We now ask which of 9 crystals of two elements has a minimum direct gap of 6.414 eV, within 0.100 eV, calculating the minimum direct gap for one candidate at a time with r2SCAN+D3(BJ) in VASP. The starting point for these calculations was a set of structures already relaxed with PBEsol.

For each candidate the mean atomic mass is already known, as the following table shows.

```
candidate          mean atomic mass (u)
Si3As4 (P31c)                        55
CaCl2 (fluorite)                     37
ZnS (wurtzite)                       49
AlP (zinc blende)                    29
ZnS (zinc blende)                    49
MgO (wurtzite)                       20
SiO2 (C2)                            20
Al2O3 (R-3c)                         20
SbF3 (Pnma)                          45
```

Within crystals of two elements, earlier results show that a smaller minimum direct gap is mostly found together with a higher mean atomic mass, and we let this guide the choice.

1. Our first choice is ZnS (wurtzite), for which we obtain 2.891 eV.
2. As the last result is too low, we pick AlP, whose mean atomic mass of 29 u is lower, and find 3.958 eV.
3. To raise the result, a candidate with a lower mean atomic mass is selected: SiO2 (20 u), giving 6.401 eV.

With this result inside the tolerance, we have found the crystal we were looking for.